## LaFe2AsN (Cmcm): setting the volume per atom by varying the biaxial strain in the (100) plane

A volume per atom of 14.3 Å³, within 0.1 Å³, is targeted for LaFe2AsN (Cmcm) by varying the biaxial strain in the (100) plane. All runs were made in VASP with PBEsol. It should be kept in mind that calculations are possible at -1, 0, +1 and +2 % and at no other settings.

Starting at 0 %, the result is 14.0 Å³. The value so far is too low. Since stretching a crystal usually gives it more volume, the next run uses +2 %, which gives 14.3 Å³. With this, the tolerance is satisfied and the search was stopped.